Finding the strain along [0001] under uniaxial stress that gives WMo3N4 (P-6m2) a target volume per atom

For WMo3N4 (P-6m2) we ask which strain along [0001] under uniaxial stress gives a volume per atom of 9.61 Å³ within 0.01 Å³. The answer comes from a series of LDA calculations carried out in SIESTA. Keep in mind that runs are possible only at -4.5, -3, -1.5 and 0 %.

The starting run at 0 % comes out at 9.75 Å³. The value so far is too high. Since stretching a crystal usually gives it more volume, the next run uses −1.5 %, which gives 9.68 Å³. From the last two runs, a straight line suggests −3.0 %. We take the nearest available setting, −3 %, and obtain 9.61 Å³. With this, we are within the tolerance of the target, and no further runs are needed.

The table below lists every run described above, in the order in which it was made.

| strain (%) | volume per atom (Å³) |
|---|---|
| 0 | 9.75 |
| −1.5 | 9.68 |
| −3 | 9.61 |